### Screening of crystals of four elements for a target mean nearest-neighbour distance

For 13 crystals of four elements, the mean nearest-neighbour distance is computed one by one with PBEsol using SIESTA, until a value of 2.52 Å within 0.03 Å is found.

The candidates are listed below together with their known mean atomic mass.

```
candidate,mean atomic mass (u)
ZnCdSnO4 (Pmma),51.5
ZnCdSnO4 (Pmc2_1),51.5
Zr3TiNb2N6 (C2/m),49.3
Sr2CdWO6 (Imm2),56.7
Cd2Cu2AsP (P-6m2),76.3
Ba2AlSbO6 (P4/mmm),51.9
NbCu3Se2S2 (Cmm2),63.2
Sr3Zr3In2N2 (P-4m2),79.4
TiNb2VO8 (Cm),34.4
Si2Ge3SnN8 (Pm),36.1
TaAlRhRu (P4mm),103.0
GeSnPbC (P3m1),102.6
ZrTi2VSi4 (Pmm2),43.8
```

For crystals of four elements, a larger mean nearest-neighbour distance has mostly been found together with a higher mean atomic mass in earlier results, and candidates are chosen on this basis.

Starting with Ba2AlSbO6, the result is 2.15 Å.

Too low a value calls for a higher mean atomic mass, and Sr3Zr3In2N2, with 79.4 u, is calculated next, yielding 2.53 Å.

The crystal looked for is thus identified, its result matching the target of 2.52 Å.